Search over 14 crystals that contain lutetium for a minimum direct gap of 0.8 eV, within 0.2 eV. Method: PBE. Program: Quantum ESPRESSO 7.5. One candidate per run. Relaxation of the structures was done earlier, with PBEsol.

Candidates and their known mean atomic mass:

```
candidate	mean atomic mass (u)
LuNbO4 (P-4m2)	55
LuYO3 (P2_1/m)	62
Lu2InN3 (I4/mmm)	84
LuScSi2O7 (C2)	35
LuYO3 (I4/mcm)	62
LuN (rock salt)	94
LuScO3 (P2_1/m)	54
LuYAl2O6 (Fm-3m)	41
LuTlS2 (R-3m)	111
LuScAl2O6 (I-42m)	37
LuScAl2O6 (P-3m1)	37
LuAlGa2O6 (R3)	44
LaLuAl2O6 (R32)	46
LuAlO3 (P2_1/m)	50
```

For crystals that contain lutetium, earlier results indicate that the minimum direct gap is mostly smaller where the mean atomic mass is higher. The search uses this to decide which candidate to try.

Run 1 is LuScAl2O6 (I-42m). Its minimum direct gap comes out as 3.1 eV. That is too high. So the next candidate has a higher mean atomic mass: Lu2InN3, with 84 u. It gives 0.9 eV. This crystal meets the target. Done.